# Search over pressure for the density of TiRu (CsCl type)

This search looks for the pressure at which the density of TiRu (CsCl type) comes to 9.124 g/cm³, to within 0.020 g/cm³. PBEsol calculations, run in VASP. Only 0, 2.5, 5, 7.5 and 10 GPa are open for calculation.

The first calculation, at 7.5 GPa, returns 9.032 g/cm³. As pressure raises the density, a value that is too low calls for a step toward 10 GPa. That run gives 9.116 g/cm³. This is within tolerance of the target, so the search ends.